At which strain along [100] under uniaxial stress does the uniaxial stress of Mg5Cd3S8 (P222) come to 0.147 GPa, within 0.030 GPa? We determine this with PBEsol in VASP. Only the settings -1, -0.5, +0.5 and +1 % are open to calculation.

We start at -1 % and obtain -0.258 GPa. The current result is too low. It is known that more stretching needs more tensile stress. The search accordingly steps to -0.5 %, where the value becomes -0.132 GPa.

The last two runs, joined by a straight line, point to about +0.61 %. At +0.5 %, the nearest available setting, the result is 0.140 GPa. This is close enough to the target of 0.147 GPa, which ends the search after three runs.